Goal: among 11 crystals of space group R-3m, find one whose effective hole mass is 0.262 mₑ within 0.050 mₑ. Method: r2SCAN calculations in GPAW, one candidate after another.

Before choosing, we collect what is already known. Earlier calculations provide the band gap for each candidate:

```
candidate   band gap (eV)
NaTlS2                1.1
RbICl2                2.4
ZrHfO4                4.0
RbTaN2                1.3
KICl2                 2.3
CaCN2                 4.0
CsICl2                2.5
Cs2LiInCl6            4.0
NaTaN2                1.7
ScTlSe2               0.9
TlBiS2                0.7
```

To decide which candidate to try, we use what is known about crystals of space group R-3m. Earlier results show that those with a larger band gap mostly have a larger effective hole mass. The first candidate is NaTlS2. Its effective hole mass comes out as 0.820 mₑ. Too high. Following the rule of thumb, we pick TlBiS2, with a smaller band gap of 0.7 eV. The result is 0.226 mₑ. The value is within the tolerance. This crystal is therefore the one sought, and the search ends after two runs.